This search asks at which strain along [0001] under uniaxial stress Li2SnN2 (P-3m1) reaches a minimum direct gap of 3.331 eV, within 0.008 eV. ABINIT with G0W0@LDA supplies the values. The crystal structures come from an earlier relaxation with PBEsol. The available runs use 0, +0.5, +1 and +1.5 %, and nothing lies in between.

At 0 %, the first calculation yields 3.354 eV.

The search starts at the end of the available range, but the value there is too high. As a result, every remaining candidate lies on one side, and +0.5 % comes next. It yields 3.315 eV.

The search ends without a setting that fits. The results for the neighbours 0 % and +0.5 % enclose the target of 3.331 eV, but each misses it by more than the tolerance. The best available choice is +0.5 %, which gives 3.315 eV, while a straight line between the two points reaches 3.331 eV at about +0.29 %.